### Search for a target density among crystals that contain carbon

Among 8 crystals that contain carbon, a crystal with a density of 9.81 g/cm³, within 0.30 g/cm³, was sought by calculating the density of one candidate after another with RPBE in SIESTA.

For all candidates, the mean atomic mass is known beforehand, as shown below.

```
candidate	structure	mean atomic mass (u)
BaC8	Fddd	26
TiSi3C4	R3m	23
ZrSi3C4	R3m	28
HfSi3C4	R3m	39
TaC	P6_3/mmc	96
SiC	NiAs type	20
ZrTaC	R3m	95
Ta3Al3C5	Cm	62
```

For crystals that contain carbon, earlier calculations indicate that the density is mostly higher where the mean atomic mass is higher. The search made use of this.

The initial candidate, HfSi3C4, has a calculated density of 5.34 g/cm³.

This is too low, so a crystal with a higher mean atomic mass is taken next: ZrTaC, with a mean atomic mass of 95 u. It gives 10.00 g/cm³.

Its result meets the target of 9.81 g/cm³ within the tolerance, which identifies it as the crystal sought.